**Matching a target electron affinity within films with (11-20) faces that contain tellurium**

Which of 9 films with (11-20) faces that contain tellurium reaches an electron affinity of 3.63 eV, within 0.04 eV? PBE calculations in GPAW test one candidate at a time.

Earlier calculations give the band gap of each candidate:

```json
[
  {"candidate": "ZnCdTe2(11-20)", "crystal structure": "R3m", "film": "4.5 Å", "band gap (eV)": 2.097},
  {"candidate": "InAuTe2(11-20)", "crystal structure": "P3m1", "film": "4.6 Å", "band gap (eV)": 1.599},
  {"candidate": "GaCuTe2(11-20)", "crystal structure": "R-3m", "film": "4.0 Å", "band gap (eV)": 1.315},
  {"candidate": "CdHgTeS(11-20)", "crystal structure": "R3m", "film": "8.9 Å", "band gap (eV)": 1.089},
  {"candidate": "SrPbTe2(11-20)", "crystal structure": "R-3m", "film": "9.4 Å", "band gap (eV)": 1.610},
  {"candidate": "GaInTe2(11-20)", "crystal structure": "R-3m", "film": "4.3 Å", "band gap (eV)": 0.603},
  {"candidate": "Li5Ga5Te8S2(11-20)", "crystal structure": "–", "film": "11 Å, S at the surface", "band gap (eV)": 0.774},
  {"candidate": "Mg3TeSeS(11-20)", "crystal structure": "P3m1", "film": "8.6 Å", "band gap (eV)": 2.319},
  {"candidate": "LiInTe2(11-20)", "crystal structure": "P3m1", "film": "6.9 Å", "band gap (eV)": 1.179}
]
```

Among films with (11-20) faces that contain tellurium, those whose band gap is larger have mostly shown a smaller electron affinity in earlier results. The search uses this as a guide.

First up is CdHgTeS(11-20), at 4.31 eV. To come down, the next choice is SrPbTe2(11-20), whose band gap of 1.610 eV is larger. It gives 3.03 eV. A straight line through the last two results puts the target at a band gap of about 1.366 eV. Of those left, GaCuTe2(11-20) comes nearest (1.315 eV) and gives 3.85 eV. Linear estimate: a band gap of about 1.394 eV. Nearest remaining candidate InAuTe2(11-20) (1.599 eV), result 3.78 eV. Search closed without a match. The results so far and the search rule place the wanted crystal at a band gap between 1.599 eV and 1.610 eV, but none of the untried candidates falls in that range. The closest result was that of InAuTe2(11-20), at 3.78 eV.